Here we search 14 crystals that contain iodine for one whose minimum direct gap comes to 4.652 eV within 0.100 eV. Calculations with rev-vdW-DF2 in VASP 6.6.1 are run for one candidate at a time.

Before starting, it helps to look at the formation energy of the candidates, which earlier calculations have already provided.

| candidate | formation energy (eV/atom) |
|---|---|
| CdSnI3Br (Cm) | -0.8804 |
| HgPI2N (Amm2) | 0.0346 |
| SnICl (Pnma) | -1.0159 |
| Mg3ICl5 (P31m) | -1.9321 |
| TlI (Cmcm) | -0.8648 |
| GeICl (Pnma) | -0.7806 |
| GeBi2P2I2 (R-3m) | -0.2249 |
| SrPbPI (R3m) | -1.0938 |
| Ge2SbSe2I3 (Cmcm) | -0.3992 |
| SrPbAsI (R3m) | -1.1113 |
| Li2ICl (Amm2) | -1.6306 |
| SrPbSbI (R3m) | -1.0343 |
| Ge3SnI8 (P3m1) | -0.6874 |
| GeSnI2F2 (R-3m) | -1.2728 |

Among crystals that contain iodine, earlier results show that the minimum direct gap is mostly smaller when the formation energy is higher. This guided which candidate we tried.

Our first choice is SrPbAsI, with a calculated minimum direct gap of 1.518 eV. Since we are below the target, we look for a lower formation energy. For Li2ICl it is -1.6306 eV/atom, and the result is 3.946 eV. From a linear estimate based on the last two results, a formation energy of about -1.7816 eV/atom should reach the target. The best match left is Mg3ICl5, at -1.9321 eV/atom, which gives 4.612 eV. This crystal fulfils the target of 4.652 eV. It is the one we were looking for, found after three runs.